At which biaxial strain in its plane does the band gap of WMoSe4 (single layer) reach 1.47 eV, within 0.02 eV? We answer this with r2SCAN calculations in GPAW. The choice is limited to 0, +1, +2 and +3 %. A run at a setting in between is not possible.

The first run, at 0 %, gives 1.56 eV.

The first run used the setting at one end of the range, and its result was too high. Only settings on one side remain. The next run uses +1 % and gives 1.46 eV. The value matches 1.47 eV within the tolerance, and no further run is needed.